Which of 11 crystals that contain aluminium has a volume per atom of 10.7 Å³, within 0.4 Å³, is determined by calculating the volume per atom of one candidate at a time with SevenNet-l3i5 in SevenNet.

The mean atomic mass of each candidate is already known and is listed below.

| candidate | structure | mean atomic mass (u) |
|---|---|---|
| AlGa3O6 | Cm | 33.21 |
| AlGa4As4N | I-4m2 | 61.96 |
| AlAg2 | I4/mmm | 80.91 |
| YSc4Al2InN8 | Pm | 34.35 |
| VAlFe2 | Heusler | 47.40 |
| GdAlO3 | C2/m | 46.45 |
| Sc2AlGaN4 | Cm | 30.33 |
| Sr2AlO4 | I4/mmm | 38.03 |
| AlGa2InS6 | R3 | 47.36 |
| AlAg | P-3m1 | 67.43 |
| AlI3O9 | P6_3 | 42.44 |

Earlier results show that for crystals that contain aluminium the volume per atom is mostly larger when the mean atomic mass is higher. The choice of candidates follows this trend. For the first candidate, AlGa2InS6, the volume per atom comes out as 19.5 Å³. The result is too high. The next candidate therefore has a lower mean atomic mass: Sc2AlGaN4, at 30.33 u, which gives 10.5 Å³. With this result the target of 10.7 Å³ is met within the tolerance, and the search among the crystals ends here.